### Finding the strain along [010] under uniaxial stress that gives TiSi2 (Cmcm) a desired volume per atom

At which strain along [010] under uniaxial stress does the volume per atom of TiSi2 (Cmcm) come to 14.390 Å³, within 0.010 Å³? We settle this by calculations with PET-OMat-S in UPET 0.3.1. Calculations are available only at the following settings: -1.5, -0.75, 0, +0.75 and +1.5 %.

The first run, at +0.75 %, gives 14.465 Å³.

The value so far is too high. Since stretching a crystal usually gives it more volume, the next setting to try is 0 %, which gives 14.387 Å³.

The result lies within the tolerance of the target value, so no further runs are needed.